## Memo: pressure needed to reach a target change in volume per atom for AgAu4Pd (P-6m2)

To find the pressure that brings the change in volume per atom of AgAu4Pd (P-6m2) to -6.0 % (within 0.2 %), a series of PBEsol calculations was run in VASP. Only the following settings can be checked: 3, 6, 9 and 12 GPa.

At 9 GPa, the starting point, the result is -4.8 %. That is too high, and one run does not show which way to go. A second run at 3 GPa gives -1.8 %. From the last two points, a linear estimate places the target at about 11.4 GPa. The run at 12 GPa, the closest setting, returns -6.1 %. This lies within tolerance of the target of -6.0 %, and the search ends after three runs.